Using LDA in CP2K 2026.2, we calculate the volume per atom of 15 crystals of three elements one at a time until we find one at 9.322 Å³, within 0.700 Å³. Below is the mean atomic mass of each candidate, which is available before any of the new calculations.

| candidate | structure | mean atomic mass (u) |
|---|---|---|
| InB5N6 | P-62m | 21.1 |
| MgZnF4 | I4_1md | 27.6 |
| MgCdTe2 | R-3m | 98.0 |
| KLaS2 | R-3m | 60.5 |
| CoSnH3 | Cmcm | 36.1 |
| CdHg3O4 | Pm | 97.3 |
| ZnPbSe2 | Cm | 107.6 |
| Sn2TeSe3 | C2/m | 100.3 |
| CdSiSb2 | P3m1 | 96.0 |
| MgMnO2 | P3m1 | 27.8 |
| AlIn3P4 | P3m1 | 61.9 |
| InB3P4 | P-43m | 33.9 |
| ZnPbO2 | Pmma | 76.1 |
| Ni2TeS | R3m | 69.3 |
| Zn3CdS4 | P-4m2 | 54.6 |

For crystals of three elements, previous results suggest that the mean atomic mass and the volume per atom tend to rise together: a higher mean atomic mass mostly means a larger volume per atom. The search makes use of this. The search begins with ZnPbSe2, with a volume per atom of 26.230 Å³. The result is above the target, which points to a crystal with a lower mean atomic mass. Next is InB3P4 (33.9 u), giving 14.357 Å³. That is too high, so the next candidate should have a lower mean atomic mass. We chose InB5N6, whose mean atomic mass is 21.1 u, and it gives 9.780 Å³. This crystal meets the target within the tolerance, so no further candidates were needed after three runs.